Finding the strain along [11-20] under uniaxial stress at which AlN (wurtzite) reaches a target density

Calculations with PBE in VASP 6.6.1 are used to find the strain along [11-20] under uniaxial stress at which the density of AlN (wurtzite) equals 3.198 g/cm³ to within 0.004 g/cm³. Only the settings -4.5, -3, -1.5 and 0 % were available for the runs.

Starting at −1.5 %, the calculation gives 3.227 g/cm³. It is known that stretching a crystal usually lowers its density. With the present value too high, the next run therefore uses 0 %, which yields 3.201 g/cm³. Since this result is close enough to the target of 3.198 g/cm³, the search ends.